Target: a longitudinal speed of sound of 7.43 km/s, tolerance 0.10 km/s, among 10 crystals of space group Pmmm. The calculations use PET-OMAD-S in UPET and treat one candidate at a time.

The table lists the mean nearest-neighbour distance of every candidate, taken from earlier calculations.

| candidate | mean nearest-neighbour distance (Å) |
|---|---|
| Sc4AlInN6 | 2.19 |
| ZrTaGe2 | 2.67 |
| Ti3NbSi2Ge2 | 2.60 |
| Ta2SiGe | 2.60 |
| In3Ag12Au | 2.89 |
| GaCdPd10As2 | 2.55 |
| YTaB4 | 2.03 |
| TiTaMo2 | 2.70 |
| TiTaW2 | 2.75 |
| ZrNbSi2 | 2.65 |

Among crystals of space group Pmmm, earlier results show that a larger mean nearest-neighbour distance mostly goes with a lower longitudinal speed of sound. This guides the choice.

For Ta2SiGe, the first candidate, the calculation gives 4.62 km/s.

Since the value is too low, we choose YTaB4, whose mean nearest-neighbour distance is smaller at 2.03 Å. Its result is 7.41 km/s.

That is within the tolerance, so this crystal is the one sought. The search stops here.